This study searches for the biaxial strain in the (10-10) plane that brings the in-plane stress of SrGaGeH (P3m1) to 1.90 GPa, to within 0.20 GPa, using PBE calculations in GPAW. Runs can be performed at -2, -1, +1 and +2 %, and at no settings in between.

The first run, at -1 %, gives -1.02 GPa.
At this point the result is too low. It is known that more stretching needs more tensile stress. This points the search toward +1 %, where the value is 0.93 GPa.
According to a straight line through the previous two runs, the target lies at about +2.0 %. At +2 %, the setting closest to this, the calculation gives 1.78 GPa.
This is within the tolerance of the target, so the search ends here.